**Which volume per atom gives C (bcc) the wanted pressure**

The goal is the volume per atom that brings the pressure of C (bcc) to 23 GPa, with a tolerance of 1 GPa. The runs use LDA in the unnamed plane-wave code. The available runs cover 5.768, 5.813, 6.302, 6.571, 6.64 and 6.824 Å³ and no other settings.

The first run, at 6.64 Å³, gives -12 GPa. Because a smaller volume means a higher pressure, a result that is too low points to 5.813 Å³ as the next setting. That run gives 21 GPa.

From a linear estimate on the last two points, the target lies at about 5.763 Å³. The run at the nearest setting, 5.768 Å³, gives 24 GPa. With 24 GPa at 5.768 Å³, the result falls within tolerance, and the search stops after three runs.